## Adjustment of the strain along [100] under uniaxial stress to reach a chosen uniaxial stress for Al2CoCu (P4/mmm)

For Al2CoCu (P4/mmm), we look for the strain along [100] under uniaxial stress giving a uniaxial stress of −1.802 GPa, accepting results within 0.200 GPa. The calculations use PBE in VASP. Calculations can be carried out only at -1.5, -0.75, +0.75 and +1.5 %, so any answer is restricted to these settings.

Starting at −0.75 % gives a value of −0.968 GPa. Because more stretching needs more tensile stress and the current value is too high, the workflow selects −1.5 % as the next setting. It returns −1.883 GPa.

This lies within the tolerance, so the search ends. Interpolated between runs, the exact value of −1.802 GPa corresponds to about −1.434 %.